Which value of the pressure brings Zr2HfGeO8 (P-4m2) to the wanted minimum direct gap

To see where the minimum direct gap of Zr2HfGeO8 (P-4m2) comes to 1.298 eV within 0.010 eV, I varied the pressure and calculated each case with vdW-DF-cx in SIESTA. The atomic positions and cells were taken from a prior PBEsol relaxation. The settings available to me are 0, 4, 8, 12 and 16 GPa, and nothing in between.

At 0 GPa, the first result was 1.052 eV. The value from my first run was too low, and that run had used the last setting available in that direction. That left one side only, so I tried 8 GPa and got 1.195 eV. From a linear estimate based on the last two results, the target should lie near 13.8 GPa. I ran the closest available setting, 12 GPa, and got 1.260 eV. A straight line through the last two runs reaches the target at about 14.3 GPa. The nearest setting I could use was 16 GPa, and it gave 1.323 eV. I ended without a setting that works. 12 GPa and 16 GPa are adjacent settings whose results bracket 1.298 eV, yet both miss the tolerance. 16 GPa comes closest at 1.323 eV, and interpolating linearly puts the target near 14.4 GPa.